This section searches 10 crystals of space group I-42m for a band gap of 0.81 eV, within 0.04 eV. Each candidate is calculated in turn with r2SCAN in VASP. For each candidate, the volume per atom is already known from previous calculations. The table collects these values.

```
candidate,volume per atom (Å³)
CdCu2PbTe4,31.14
BeAg2SnSe4,24.47
Cu2HgPbTe4,31.15
Al3InP4,21.63
CdCu2SnTe4,30.26
CdCu2GeTe4,28.67
Ga4SbAsP2,22.81
Zn3CdO4,12.88
ZnCu2SiSe4,21.13
Au3PTe4,29.62
```

Among crystals of space group I-42m, a larger volume per atom mostly goes with a smaller band gap. The search uses this to pick candidates.

The search starts with CdCu2SnTe4. The result is 0.16 eV. This is below the target. The next crystal is BeAg2SnSe4, whose volume per atom of 24.47 Å³ is smaller. It gives 0.16 eV. The target is higher than this. A smaller volume per atom is needed. ZnCu2SiSe4, with 21.13 Å³, yields 0.81 eV. The tolerance is met. The search ends after three runs.